Using LDA in CP2K, we search for the biaxial strain in the (001) plane at which the volume per atom of SiGe5Sn2 (I-42m) equals 24.64 Å³ to within 0.06 Å³. The only settings at which we can run the calculation are -2, -1, 0, +1 and +2 %.

The first run, at 0 %, gives 24.09 Å³. To correct a value that is too low, we use the fact that stretching a crystal usually gives it more volume. It points to +1 % as the next setting, for which we find 24.38 Å³. A straight line through the last two runs reaches the target at about +1.9 %. The nearest available setting is +2 %, which gives 24.67 Å³. Since this is within the tolerance of the target, the search ends at this point.